Which of 11 crystals of four elements has a transverse speed of sound of 4.397 km/s, within 0.090 km/s? The transverse speed of sound is calculated with PET-OMAD-S in UPET, one candidate at a time.

The volume per atom of every candidate is known from previous calculations. Here they are.

| candidate | volume per atom (Å³) |
|---|---|
| BaGaSnH (P3m1) | 23.16 |
| PdPtSbAs (P3m1) | 18.96 |
| SrGeTeS6 (P-31c) | 24.44 |
| HfTi2MoC4 (C2/m) | 10.50 |
| BaMg2BiAs (C2/m) | 29.80 |
| Ga2In2Sb3P (R3m) | 29.12 |
| Mg6WSeO12 (R-3) | 10.55 |
| Zr2HfC2N (P3m1) | 12.27 |
| NbAlWC (P6_3mc) | 13.70 |
| Mg3ZnW4N8 (C2/m) | 9.68 |
| HfWCN (P3m1) | 11.05 |

The choice of candidates draws on a trend seen in crystals of four elements. There, a larger volume per atom mostly goes with a lower transverse speed of sound.

We start with Ga2In2Sb3P. The calculation gives 1.965 km/s. The result falls short. We turn to a crystal with a smaller volume per atom: HfWCN, at 11.05 Å³. Its result is 3.439 km/s. This is below the target. A candidate with a smaller volume per atom should help, and HfTi2MoC4 has one, at 10.50 Å³. Its result is 4.350 km/s. This crystal is the one the search was looking for.